The task: find, among 10 crystals of space group R3m, a crystal whose maximum lasting d-shell moment is 4.70 μB, within 0.04 μB. Each candidate gets its own PBEsol+DMFT calculation in w2dynamics 1.1.5 on the bands of Quantum ESPRESSO 7.5. r2SCAN supplies the relaxed structures on which these calculations rest. DMFT describes the paramagnet at 600 K. Earlier calculations give the maximum instantaneous d-shell moment of each candidate:

```
candidate,max. instantaneous moment of a d shell (μB)
TiTaCN,1.50
BiFeO3,4.71
ZrNbCN,1.64
TiVCN,1.76
NbSiC2,1.63
TaMoCN,1.73
MoSiC2,1.75
GaMo2C,1.75
CoNi3Cu4,1.65
BaNiIr2,1.03
```

The choice follows a trend seen in earlier results for crystals of space group R3m. Those with a larger maximum instantaneous d-shell moment mostly have a larger maximum lasting d-shell moment.

We start with BaNiIr2, whose maximum lasting d-shell moment comes out at 0.17 μB. The result falls short, so we pick BiFeO3, whose maximum instantaneous d-shell moment is larger at 4.71 μB. We obtain 4.68 μB. This crystal meets the requirement, and we end the search.